Goal: find the biaxial strain in its plane at which TaS2 (single layer) has a maximum zone-centre phonon frequency without LO shift of 375 cm⁻¹, within 1 cm⁻¹. We use PBE calculations in SIESTA. The data set covers 0, +1, +2 and +4 % and no other settings.

The search begins at +1 %, with a result of 384 cm⁻¹. This is too high. One run does not show which way to go, so a second run is made at 0 %. It gives 386 cm⁻¹.

This moved away from the target. So we go the other way, to +2 %. The result is 381 cm⁻¹. The last two runs give a linear estimate of about +4.4 %. The next run is at +4 %, the nearest available setting. It gives 376 cm⁻¹. This is close enough to 375 cm⁻¹. The search is complete.